Selecting from crystals that contain oxygen by their band gaps

Which of 11 crystals that contain oxygen has a band gap of 0.439 eV, within 0.100 eV? To answer this, PBE+D3 calculations are run in CP2K on one candidate after another. The crystal structures used here had been relaxed beforehand with PBE.

The following table gives the mean atomic mass of each candidate, which is known beforehand.

| candidate | structure | mean atomic mass (u) |
|---|---|---|
| Sr6SiGeO2 | Imm2 | 65.84 |
| GeO2 | P6_222 | 34.88 |
| GeSnO4 | I4_1/a | 42.56 |
| RbLaO2 | R-3m | 64.09 |
| GeSn3O8 | P3 | 46.40 |
| BaSnO3 | R32 | 60.81 |
| Cd3HgO4 | C2/m | 75.23 |
| ZnAgP2HO7 | P-1 | 29.02 |
| AlGaIn2O6 | P-6m2 | 42.23 |
| LiCuO | I4/mmm | 28.83 |
| SiO2 | P4_12_12 | 20.03 |

The choice was guided by a trend seen in earlier results for crystals that contain oxygen, namely that a higher mean atomic mass mostly comes with a smaller band gap. As a starting point, RbLaO2 is calculated, giving a band gap of 3.374 eV. With the result too high, Cd3HgO4 is chosen next for its higher mean atomic mass of 75.23 u. It gives 0.401 eV. This crystal is therefore the one that was sought, found after two runs.